### Finding the pressure that gives ZrHfSnO6 (P3m1) a chosen effective electron mass

Which pressure gives ZrHfSnO6 (P3m1) an effective electron mass of 0.85 mₑ, within 0.01 mₑ? We answer this with PBE calculations in CP2K 2026.2. Here the calculation accepts only a few settings, namely 0, 5, 10 and 15 GPa.

The first run, at 0 GPa, gives 0.69 mₑ.

Our first choice is the setting at one end of the range, and the result is too low. Only one side is left to search. We continue with 10 GPa, which gives 0.79 mₑ.

The last two runs, joined by a straight line, put the target at about 16.0 GPa. We take 15 GPa as the nearest setting and find 0.85 mₑ.

That value lies close enough to the target, 0.85 mₑ, and we stop after three runs.